At which strain along [001] under uniaxial stress does the minimum direct gap of ZnCd3Te2Se2 (Cm) come to 0.51 eV, give or take 0.01 eV? We answer this with LDA runs in CP2K. The available settings are limited to -3, -2, -1 and 0 %, and the answer must be sought among these.

Starting point 0 %, result 0.40 eV. First run was at the edge of the available settings, and the value fell short. That leaves only settings on one side to try. Running -2 % next: 0.48 eV.

The linear estimate says about -2.8 %. We ran the nearest available setting, -3 %, and got 0.51 eV. That matches 0.51 eV within the tolerance. Search finished.